### Thickness of a film with (0001) faces as a control parameter for the minimum direct gap of MgSiO3 (R-3)

At which thickness of a film with (0001) faces does the minimum direct gap of MgSiO3 (R-3) come to 4.341 eV, within 0.007 eV? This is determined from PBEsol+D3 calculations carried out in GPAW 26.7.0. All values refer to crystal structures that had been relaxed with r2SCAN in an earlier step. Runs can be performed at 4.6, 9.1, 13.7 and 18.3 Å and at no other settings.

The initial run is made at 9.1 Å and yields 4.272 eV. As the result is too low and its dependence on the setting is not yet known, a second run follows at 4.6 Å, which yields 3.503 eV. Since the last step went the wrong way, the setting is moved to the opposite side, to 18.3 Å, where the value is 4.338 eV. Since this is within the tolerance, the search terminates here, having required three runs.